## Search over strain along [001] under uniaxial stress for a prescribed volume per atom of CdSe (zinc blende)

At which strain along [001] under uniaxial stress does CdSe (zinc blende) attain a volume per atom of 29.83 Å³, within a tolerance of 0.02 Å³? Calculations with PET-OMat-S in UPET 0.3.1 are used to answer this. Calculations are available only at the following settings: -3, -1.5, 0, +1.5 and +3 %.

An initial calculation at 0 % yields 29.90 Å³. At this stage the result is too high. It is known that stretching a crystal usually gives it more volume. The search therefore moves to −3 %, where the calculated value is 29.72 Å³. From the last two points, a linear estimate puts the target at roughly −1.2 %. Using −1.5 %, the nearest available setting, the calculation gives 29.82 Å³. As this lies within the tolerance, the search terminates here.

The runs described above are listed below in the order in which they were performed.

| strain (%) | volume per atom (Å³) |
|---|---|
| 0 | 29.90 |
| −3 | 29.72 |
| −1.5 | 29.82 |